The biaxial strain in the plane normal to [001] is adjusted until the volume per atom of Sn (I4_1/amd) lies within 0.10 Å³ of 29.56 Å³. Each run uses PBE as implemented in the unnamed plane-wave code. The search is restricted to -4.59, -4.45, -3.35, -1.04, -0.63, 0, +0.86, +1.34, +2, +2.19, +2.84 and +3.88 %, since runs are possible at these settings alone.

The initial setting is 0 %. It gives 28.40 Å³.

The last result was too low. The correction follows from the fact that stretching a crystal usually gives it more volume. The next run was made at +3.88 %. This gave 30.05 Å³.

The last two runs suggest, by a linear estimate, a setting of about +2.73 %. The closest available one is +2.84 %. It gives 29.58 Å³.

This value is within the tolerance. The search ends after three runs.